Consider NaInS2 (R-3m). Calculations with PBE in GPAW are used to find the biaxial strain in the (0001) plane at which its volume per atom equals 21.99 Å³, to within 0.07 Å³. In this exercise the calculations can be carried out only at the settings -1.2, 0, +1.2 and +2.4 %, so the answer must be chosen from among these values.

Our first run is made at 0 %, and it gives 21.51 Å³. So far the value is too low. Since stretching a crystal usually gives it more volume, the next setting should lie on the side that corrects this, and we therefore try +2.4 %, which gives 22.21 Å³.

A straight line through the last two runs reaches the target at about +1.6 %. The nearest available setting is +1.2 %, and it gives 21.86 Å³. No available setting meets the tolerance. The target of 21.99 Å³ lies between the results for the neighbouring settings +1.2 % and +2.4 %, but both miss it by too much. Of the two, +1.2 % comes closest, giving 21.86 Å³, and a straight-line interpolation between them places the target at about +1.6 %.